We want a crystal with an effective hole mass of 0.175 mₑ, within 0.020 mₑ, from a list of 12 crystals that contain selenium. Method: PBEsol, program: VASP, one candidate per run.

From earlier calculations we already know the band gap for every candidate. Here they are:

| candidate | structure | band gap (eV) |
|---|---|---|
| MgZn2Se2S | I-4m2 | 1.83 |
| Na2Cd3Se3S | R3m | 0.96 |
| Cd4TeSeS2 | P1 | 0.46 |
| Cd8Se7S | Pm | 0.56 |
| Na3AsSe3 | R3c | 1.65 |
| Zn5TeSe2S2 | R3m | 0.32 |
| SiGeSn2Se4S4 | C2 | 1.57 |
| Al2CdTe2Se2 | C2 | 1.52 |
| Ga3InTl4Se8 | P-42m | 0.30 |
| Cu8SeSO2 | F-43m | 1.18 |
| Al2Ag2SeS3 | C2 | 1.63 |
| HfTlCu3Se4 | P-43m | 1.62 |

Among crystals that contain selenium, a larger band gap mostly goes with a larger effective hole mass in earlier results. We use that to guide the choice. First candidate: Na2Cd3Se3S, with an effective hole mass of 0.322 mₑ. Too high, so we chose Cd8Se7S, with a smaller band gap of 0.56 eV. It gives 0.179 mₑ. So this crystal is the one the search was after. Done after two runs.